Screening crystals that contain selenium for a target band gap

Calculations with LDA in CP2K are run on 10 crystals that contain selenium in turn. The aim is a band gap of 0.51 eV. The tolerance is 0.04 eV.

Each candidate has a formation energy from earlier calculations. These values are collected in the following table.

```
candidate            formation energy (eV/atom)
Cd6Te2SeS3 (Pmm2)                       -0.5190
Cd3Se2S (Imm2)                          -0.5736
Al2SeS (P3m1)                           -0.8449
Ge2SnTe2Se (P1)                         -0.1545
CdHgSnSe3 (P3m1)                        -0.2322
ScSbSe3 (R3m)                           -0.9793
Zn5TeSeS3 (Imm2)                        -0.7525
MgPbSe2 (R-3m)                          -0.8310
Cd2Sn2TeSe2S (Pmm2)                     -0.3803
CdHg4Te4Se (R-3m)                       -0.1268
```

Earlier results cover crystals that contain selenium. They show that a higher formation energy mostly comes with a smaller band gap. The workflow uses this to pick candidates.

1. The first candidate is MgPbSe2. Its band gap comes out as 0.58 eV.
2. This result is too high. The next candidate therefore has a higher formation energy. It is Cd3Se2S, with a formation energy of -0.5736 eV/atom. Its result is 0.49 eV.

The target of 0.51 eV is met by this crystal. The search stops after two runs.